Question: at what biaxial strain in its plane is the mean nearest-neighbour distance of Mo2Se3S (single layer) equal to 2.4596 Å, within 0.0010 Å? Method: PBEsol calculations with GPAW. The choice is limited to -1.5, -0.75, 0, +0.75 and +1.5 %, the only settings at which runs can be made.

We start at 0 % and get 2.4522 Å. The value is too low. Since stretching a crystal usually moves its atoms apart, the next setting to try is +1.5 %, which gives 2.4621 Å.

The target lies between the results at 0 % and +1.5 %, so we try +0.75 %, which lies between them. It gives 2.4570 Å. Neither +0.75 % nor +1.5 % lands within the tolerance, although their results lie on either side of 2.4596 Å. Of the two, +1.5 % comes closest, with 2.4621 Å. Linear interpolation suggests the target would be met at about +1.13 %.